I look among 12 crystals that contain lithium for one with a volume per atom of 14.328 Å³ within 0.500 Å³, calculating each candidate in turn with SevenNet-l3i5 in SevenNet.

Each candidate's mean atomic mass is known beforehand and appears below.

| candidate | structure | mean atomic mass (u) |
|---|---|---|
| LiSbSO | R3m | 44.19 |
| LiCu2P2 | I4/mmm | 39.20 |
| LiAuS2 | P-1 | 67.01 |
| Cs2LiInCl6 | R-3m | 60.03 |
| Li6SeC | R-3m | 16.58 |
| Li4AlGa3O8 | P1 | 24.49 |
| Li4YNbO6 | C2 | 25.46 |
| LiNbS3 | R-3 | 39.21 |
| Li2TaNbSe6 | R3 | 76.16 |
| LiRh2Sn | Heusler | 82.87 |
| Li6AsClO5 | F-43m | 17.85 |
| Na3LiB4O8 | P1 | 15.45 |

My choice was guided by earlier results for crystals that contain lithium. In these, a higher mean atomic mass mostly comes with a larger volume per atom.

My first calculation is for LiAuS2 and gives 21.596 Å³.

That is too high, so I take a crystal with a lower mean atomic mass next: LiCu2P2, with 39.20 u. It gives 14.354 Å³.

This crystal meets the target of 14.328 Å³, which ends the search.